### Picking a candidate from crystals that contain indium with a given volume per atom

Out of 10 crystals that contain indium, the goal is one with a volume per atom of 17.2 Å³, within 0.6 Å³. Candidates are calculated one after another with PBEsol in VASP. The mean atomic mass of each candidate, known in advance, is listed here.

```
candidate	mean atomic mass (u)
In2BSb3 (I-4m2)	101
AlIn2As2P (Imm2)	73
Ga5InAs4N2 (Pm)	66
LuInO3 (R-3)	68
Sc2InN3 (P2_1/m)	41
In4AsP3 (I-42m)	78
Sc6AlInN8 (Cm)	33
Ga5InAs2P4 (Cm)	61
LaSc6InN8 (C2/m)	40
Ga3InB2P6 (C2)	44
```

What helps in picking candidates is that, for crystals that contain indium, earlier results mostly pair a higher mean atomic mass with a larger volume per atom.

The calculation for LaSc6InN8, the first candidate, gives 12.3 Å³. The result is below the target, so I moved to a crystal with a higher mean atomic mass, namely Ga5InAs2P4 (61 u). That gives 21.7 Å³. Drawing a straight line through the last two points, the target sits near a mean atomic mass of 51 u. The closest remaining crystal is Ga3InB2P6, at 44 u, which gives 17.5 Å³. So this crystal is the one, found after three runs.